The band gap across crystals with the zinc-blende structure: locating a target value

The target is a band gap of 1.79 eV ± 0.10 eV. Among 12 crystals with the zinc-blende structure, candidates are calculated one by one using LDA+SOC (Elk 10.4.9). Input structures were relaxed with PBEsol in a separate step. The candidates and their known mean atomic mass:

```
candidate  mean atomic mass (u)
TaGe                        127
GaN                          42
BN                           12
CdTe                        120
GaP                          50
CdSe                         96
SiGe                         50
InN                          64
CdS                          72
BP                           21
InP                          73
AlN                          20
```

For crystals with the zinc-blende structure, a smaller band gap is mostly found together with a higher mean atomic mass, according to earlier results. Candidates are chosen accordingly. The search starts with InP: 0.40 eV. The value falls short of the target. GaN, whose mean atomic mass is lower at 42 u, is calculated next. It gives 1.77 eV. This is the crystal that was sought, and the search ends.